Using DSH in VASP, we calculate the band gap of 12 crystals that contain aluminium one by one until one reaches 2.12 eV within 0.10 eV. We take the crystal structures as relaxed with PBEsol and do not relax them again. Each candidate comes with a known mean atomic mass, listed below.

\begin{tabular}{lr}
\hline
candidate & mean atomic mass (u) \\
\hline
AlO (Immm) & 21 \\
Al2GaP3 (Imm2) & 36 \\
Al2GaAs3 (Imm2) & 58 \\
NaAl2Ag3B2S8 (C2) & 42 \\
ScAlN2 (Pmc2\_1) & 25 \\
NaAlAgBS4 (I-4) & 37 \\
AlAg2BS4 (I-4) & 48 \\
Al3In2As4P (Imm2) & 64 \\
Al2GaN3 (Imm2) & 28 \\
Al2GaSb3 (Imm2) & 81 \\
Sc2AlInN4 (P2/m) & 36 \\
NbAlO4 (P2\_12\_12) & 31 \\
\hline
\end{tabular}

The search draws on earlier results for crystals that contain aluminium, in which the band gap is mostly smaller where the mean atomic mass is higher.

The search starts with NaAlAgBS4 and yields 4.12 eV. Since the value lies above the target, we choose a higher mean atomic mass and calculate Al3In2As4P (64 u), which gives 2.07 eV. This crystal meets 2.12 eV, and the search concludes.